### Screening crystals of three elements for a given band gap

Search over 12 crystals of three elements for a band gap of 4.58 eV, to within 0.20 eV. Calculations: PBE0@PBE in GPAW 26.7.0, one crystal at a time. Geometries: taken from a prior relaxation with LDA. Before starting, the mean atomic mass of each crystal is available, as follows.

```
candidate  structure  mean atomic mass (u)
Al4GaAs5        Imm2                 55.23
ZnHgS2          P3m1                 82.52
Si3SnO8         C2/m                 27.58
Li2TeO3           Cc                 31.58
Al2InSb3        P3m1                 89.01
ZrHfO4          Pmmn                 55.62
Ba2I2O          Ibam                108.89
Hg2GeSe4         I-4                112.81
LiAgS           Cmcm                 48.96
HfGeO4          Cmmm                 52.52
Ga2AsP           R3m                 61.34
MgCdTe2         P3m1                 97.98
```

In earlier results for crystals of three elements, a smaller band gap was mostly found together with a higher mean atomic mass. This steers the choice.

The first crystal calculated is Ga2AsP, giving 2.68 eV.

That is below the target. Moved to a lower mean atomic mass with Si3SnO8, at 27.58 u. Result: 6.39 eV.

A straight line through the last two results puts the target at a mean atomic mass of about 44.05 u. Nearest of those left is LiAgS, at 48.96 u, and it gives 3.01 eV.

From a linear estimate the target should lie at a mean atomic mass of about 39.03 u. The nearest candidate still untried is Li2TeO3, at 31.58 u, which gives 4.54 eV.

This is the crystal sought (target 4.58 eV). Search stopped after four runs.